This search concerns ZrTiSi2 (Pmn2_1). We want its in-plane stress to come to 5.09 GPa, within 0.50 GPa, by choosing the biaxial strain in the (010) plane. Each setting is calculated with PET-OMat-S in UPET 0.3.1. Only a fixed set of settings is available. These are -2, -1, +1 and +2 %.

The first run is at -2 %. It gives -5.51 GPa.
The result so far is too low. We know that more stretching needs more tensile stress. So the next run uses -1 %. It gives -2.74 GPa.
A linear estimate from the last two runs points to about +1.8 %. We take the nearest setting, +2 %. The result is 5.04 GPa.
The tolerance is met. The search took three runs in total.